We have 12 crystals that contain aluminium. We want one with a maximum zone-centre phonon frequency without LO shift of 415.1 cm⁻¹, give or take 20.0 cm⁻¹. Each candidate is calculated in turn, using r2SCAN in the unnamed plane-wave code. Below is the known mean atomic mass of each candidate.

<table>
<tr><th>candidate</th><th>structure</th><th>mean atomic mass (u)</th></tr>
<tr><td>AlAg</td><td>P-3m1</td><td>67.4</td></tr>
<tr><td>AlGaIn2P4</td><td>Cm</td><td>56.3</td></tr>
<tr><td>Al3Mo</td><td>Cu3Au type</td><td>44.2</td></tr>
<tr><td>TiAlW2</td><td>P4/mmm</td><td>110.6</td></tr>
<tr><td>GaAlSb2</td><td>Pmn2_1</td><td>85.1</td></tr>
<tr><td>Al2S3</td><td>I4_1md</td><td>30.0</td></tr>
<tr><td>Al3BN4</td><td>Cmc2_1</td><td>18.5</td></tr>
<tr><td>AlCuS2</td><td>P6_3/mmc</td><td>38.7</td></tr>
<tr><td>AlCo2W</td><td>P4/mmm</td><td>82.2</td></tr>
<tr><td>LuScAl2O6</td><td>I-42m</td><td>37.0</td></tr>
<tr><td>MnAl2Si</td><td>P6_3/mmc</td><td>34.2</td></tr>
<tr><td>Al5Cu3Pt2</td><td>P4/mmm</td><td>71.6</td></tr>
</table>

Among crystals that contain aluminium, a higher mean atomic mass mostly goes with a lower maximum zone-centre phonon frequency without LO shift. This guides our choice. First up: Al5Cu3Pt2. We get a maximum zone-centre phonon frequency without LO shift of 367.6 cm⁻¹. To bring the value up, the next candidate has a lower mean atomic mass: AlAg (67.4 u). The result is 336.6 cm⁻¹. AlAg did not behave as the rule of thumb predicts. Its result lies further from the target. So more than the mean atomic mass is at play. On to the next step. With the result below the target, the search moved to AlGaIn2P4, whose mean atomic mass is lower at 56.3 u, and obtained 428.3 cm⁻¹. So this is the crystal that matches the target of 415.1 cm⁻¹. The search ends.